## A target band gap among crystals that contain zinc

Here the search runs over 11 crystals that contain zinc. The aim is a band gap of 3.839 eV, within 0.040 eV, and each candidate is calculated separately with PBEsol in GPAW.

For each candidate, the mean nearest-neighbour distance is already known from previous calculations, and the table below gathers them.

```
candidate      structure  mean nearest-neighbour distance (Å)
Zn2GePbAs4            C2                                2.474
MgZnGa2Ge2          P3m1                                2.679
Mg3ZnSe4           Pm-3m                                2.704
Zn5PbSe6            P3m1                                2.477
Zn3Cd3TeSe3S2         Cm                                2.459
ZnSiO3               R-3                                1.823
Zn3CdTeS3            R3m                                2.386
Zn3CdTe4           P-43m                                2.653
MgSc4ZnSe8         F-43m                                2.546
ZnIn2Pd             Pmm2                                2.755
Zn2Hg4Te3Se3          Pm                                2.602
```

In earlier results for crystals that contain zinc, the crystals whose mean nearest-neighbour distance is larger mostly have a band gap that is smaller. This trend guides the choice.

The search starts with MgZnGa2Ge2. Its band gap is 0.000 eV.

The value falls short, so we pick ZnSiO3, whose mean nearest-neighbour distance is smaller at 1.823 Å. It yields 3.854 eV.

Its result lies within the tolerance of the target, so this is the crystal sought, found after two runs.